Screening crystals that contain cadmium for a target mean nearest-neighbour distance

Among 11 crystals that contain cadmium, we look for a mean nearest-neighbour distance of 2.787 Å, to within 0.010 Å, running LDA in GPAW 26.7.0 for one candidate after another. Each candidate's mean atomic mass is known in advance and listed below.

```
candidate  structure  mean atomic mass (u)
Zn2CdSe3       I-4m2                  80.0
Zn5CdTe6        C222                 100.4
Cd3HgTe3S        R3m                 119.1
CdTe          P3_121                 120.0
Zn3CdS4         P3m1                  54.6
CdSn2Cl6       P-31m                  62.5
NaCdP         P6_3mc                  55.5
ZnCd2S3         P3m1                  64.4
CdHgTeS         P3m1                 118.2
ZnCdTeSe         R3m                  96.1
MgCdSeS          R3m                  61.9
```

The choice is guided by earlier results for crystals that contain cadmium: where the mean atomic mass is higher, the mean nearest-neighbour distance is mostly larger too.

A first calculation, for Zn3CdS4, returns 2.309 Å.

Since the result falls short of the target, CdTe follows, with a higher mean atomic mass of 120.0 u, and yields 2.791 Å.

This is the crystal that was looked for. It meets 2.787 Å, and the search needed two runs.